Adjusting pressure to set the lattice parameter b of MgZnO2 (Cm)

For MgZnO2 (Cm), the pressure giving a lattice parameter b of 3.252 Å, within 0.002 Å, was sought. The runs used r2SCAN in VASP 6.6.1. Runs were available for 0, 2, 4 and 6 GPa, and only for these.

Starting at 0 GPa, the calculation returned 3.264 Å. The value so far was too high. Because pressure usually shortens the lattice parameters, the next run used 2 GPa, which gave 3.252 Å. With this the target of 3.252 Å was met within the tolerance, and the search stopped.